**Identifying a crystal with a specified elastic constant C44 among crystals of the CsCl type**

Among 16 crystals of the CsCl type, we searched for one with an elastic constant C44 of 49.31 GPa to within 4.00 GPa. Each candidate was calculated in turn with PBEsol as implemented in the unnamed code. For each candidate, the volume per atom has been calculated previously. The values are collected below.

| candidate | volume per atom (Å³) |
|---|---|
| HfRu | 16.532 |
| GdCu | 20.418 |
| ZnAu | 15.310 |
| RuSi | 12.316 |
| YZn | 21.818 |
| YMg | 26.559 |
| CuPd | 12.995 |
| LuAg | 21.520 |
| LaAl | 26.410 |
| LaZn | 25.097 |
| InPd | 17.120 |
| FeCo | 10.983 |
| ThAs | 23.385 |
| ZrRu | 16.877 |
| TiRu | 14.130 |
| AlIr | 13.353 |

For crystals of the CsCl type, earlier results indicate that the elastic constant C44 is mostly lower where the volume per atom is larger. The choice of candidates follows this trend.

We started with YMg, which gave 40.18 GPa. With the result below the target, we turned to LaZn, whose volume per atom of 25.097 Å³ is smaller. It yielded 39.36 GPa. With LaZn, the result moved away from the target. This shows that the volume per atom is not the whole story. Since the value was below the target, we chose a crystal with a smaller volume per atom. The choice was ThAs, at 23.385 Å³, which gave 40.15 GPa. To raise the result, the next candidate needed a smaller volume per atom. YZn, with 21.818 Å³, gave 46.98 GPa. It is therefore the crystal that was looked for. The search required four runs.